Question: which of these 12 crystals that contain niobium reaches a shear modulus of 81 GPa, within 5 GPa? I answer it by calculating candidates one by one with PET-OMAD-S in UPET 0.3.1. I start from the formation energies found in earlier calculations, listed here for each candidate.

```
candidate,structure,formation energy (eV/atom)
HfNb2MoAs4,Pmm2,-0.697
Nb3Mo,Fm-3m,-0.051
TaNb2V3N6,Amm2,-1.280
TiNb2C3,Immm,-0.764
NbW3,Fm-3m,-0.041
Zr3Hf2NbN6,P3m1,-1.828
TiNbSi3Ge,C2,-0.612
TaNbW2,C2/c,-0.034
Ti3Nb2CN4,R3m,-1.469
NbMo3,P2/m,-0.057
TiNbN,Pmn2_1,-1.295
ZrNbB4,P6/mmm,-0.946
```

I choose using a trend from earlier results for crystals that contain niobium: where the formation energy is higher, the shear modulus is mostly lower.

The first candidate is TaNbW2. Its shear modulus is 67 GPa. Too low. I move to a lower formation energy and choose NbMo3 (−0.057 eV/atom), which gives 80 GPa. That matches the target of 81 GPa within the tolerance, so I stop here.